Ga3AlAs4 (Amm2), maximum zone-centre phonon frequency without LO shift. Want 395.24 cm⁻¹, within 2.00 cm⁻¹. Will scan pressure. PBE calculations in GPAW 26.7.0. The available settings are 0, 2, 4, 6 and 8 GPa. Nothing in between can be run.

First calculation at 0 GPa gives 350.33 cm⁻¹.

Too low at the first run, which sat at the edge of the settings. So we can only go one way. The next run uses 4 GPa. Result: 373.99 cm⁻¹.

By a straight line through the last two points, the target lies at about 7.6 GPa. The run at 8 GPa, the closest setting available, gives 394.12 cm⁻¹.

This is within the tolerance of the target. The search ends.